**Locating the pressure at which Mo (bcc) reaches a target transverse speed of sound**

The aim is to find the pressure that brings the transverse speed of sound of Mo (bcc) to 3.061 km/s, within 0.004 km/s. We answer this with PET-OMAD-S in UPET 0.3.1. The available settings are limited to 0, 2.5, 5 and 7.5 GPa.

Our starting point is 0 GPa, with a result of 2.981 km/s. Since the first run starts from the edge of the range and gives too low a value, the search can only move one way. The run with 2.5 GPa follows and gives 3.008 km/s.

From a straight line through the two most recent runs, the target lies at roughly 7.4 GPa. At 7.5 GPa, the closest available setting, we find 3.062 km/s. This value is within the tolerance, which ends the search.

The following table collects every run from this section, in the order of execution.

| pressure (GPa) | transverse speed of sound (km/s) |
|---|---|
| 0 | 2.981 |
| 2.5 | 3.008 |
| 7.5 | 3.062 |